# Search over pressure for a target lattice parameter c of YVCoAu (Amm2)

For YVCoAu (Amm2), the pressure was sought at which the lattice parameter c equalled 10.4642 Å to within 0.0200 Å. The lattice parameter c was calculated with PBE using VASP. Only the settings 0, 2.5, 5 and 10 GPa were accessible to the calculations.

The initial setting was 0 GPa, for which 10.6508 Å was obtained. The current value was too high, and because pressure usually shortens the lattice parameters, the search turned to the side this implied. At 5 GPa the result was 10.4513 Å. As this was within the tolerance, the search stopped at that point. Exactly 10.4642 Å would be reached, by interpolation between the runs, at about 4.68 GPa.